Which of these 10 crystals of space group C2/m reaches a band gap of 1.839 eV, within 0.200 eV? Candidates are calculated singly with HSE06 in VASP. All crystal structures had first been relaxed with r2SCAN.

Each candidate's mean atomic mass is available from the start:

| candidate | mean atomic mass (u) |
|---|---|
| La2YCu3O6 | 54.45 |
| GaInS3 | 56.14 |
| Cd3TeS2 | 88.16 |
| Al3In5P8 | 56.43 |
| LaSc4InN6 | 43.13 |
| HfTi3O8 | 37.51 |
| MgTiO3 | 24.03 |
| Sc3Ga2InN6 | 39.43 |
| LaAl2Cu3O6 | 39.96 |
| HfTiPt2S8 | 72.75 |

For crystals of space group C2/m, earlier results show that those with a higher mean atomic mass mostly have a smaller band gap, so the choice follows mean atomic mass.

The first candidate is HfTiPt2S8, with a band gap of 1.140 eV. Too low, so the next pick has a lower mean atomic mass: Al3In5P8, 56.43 u, giving 0.000 eV. With Al3In5P8, the result departs from the target despite the rule of thumb. Mean atomic mass is therefore not everything, and we proceed. To bring the value up, we choose a lower mean atomic mass. HfTi3O8 has 37.51 u and gives 3.411 eV. The last two results, on a straight line, meet the target at a mean atomic mass of about 46.23 u. Nearest among those left: LaSc4InN6, 43.13 u, giving 1.867 eV. The search ends here: this crystal is the one sought, after four runs.